**A target volume per atom among crystals that contain yttrium**

The aim is to find, among 12 crystals that contain yttrium, one with a volume per atom of 13.179 Å³, within 0.400 Å³. Candidates are calculated one after another with r2SCAN in the unnamed plane-wave code. For each candidate, the mean atomic mass is already available:

| candidate | structure | mean atomic mass (u) |
|---|---|---|
| YGa3N4 | Pm-3m | 44.3 |
| YAlInN3 | P-3m1 | 45.5 |
| YAgGe | P-62m | 89.8 |
| LaYSe3 | Pnma | 92.9 |
| YScGaN3 | C2/c | 40.9 |
| YAl2Si2 | P-3m1 | 39.8 |
| YNi2P2 | I4/mmm | 53.6 |
| YIn3O6 | Pc | 52.9 |
| Y2Sc2Ga2InN7 | Imm2 | 44.3 |
| YAlO3 | I4/mcm | 32.8 |
| Y2ScAl2In3N8 | Cmm2 | 45.8 |
| LaLuY2O6 | I-42m | 58.8 |

Earlier results for crystals that contain yttrium show that those with a higher mean atomic mass mostly have a larger volume per atom. This guides the choice of the next candidate.

The search starts with YAlInN3, which gives 11.841 Å³. Since the value is too low, YIn3O6 is chosen next for its higher mean atomic mass, 52.9 u. It gives 12.741 Å³. A straight line through the last two results puts the target at a mean atomic mass of about 56.5 u. Of the remaining candidates, LaLuY2O6 comes nearest, with 58.8 u, and gives 14.698 Å³. Joining the last two results by a straight line suggests a mean atomic mass of about 54.2 u. YNi2P2, at 53.6 u, is the nearest remaining candidate and gives 13.924 Å³. The search ends without a match. Based on the results so far and the rule that guided the search, the wanted crystal should have a mean atomic mass between 52.9 u and 53.6 u. None of the untried candidates falls in that range. The closest result was that of YIn3O6, at 12.741 Å³.